The question is this. At which pressure does the change in volume per atom of BiSbTe2O2 (Cmmm) reach −6.3 %, within 0.3 %? Calculations with optB88-vdW in CP2K 2026.2 will answer it. Only the settings 1.5, 3, 4.5 and 6 GPa can be computed. Values between them are not available.

We begin at 6 GPa. The result is −8.0 %. The value from the first run is too low. That run used the outermost setting, so nothing lies further in that direction. We therefore turn to 3 GPa, and obtain −4.5 %. A straight line through the last two runs reaches the target at about 4.5 GPa. The nearest available setting is 4.5 GPa. It gives −6.3 %. The target of −6.3 % is thus met. The search required three runs.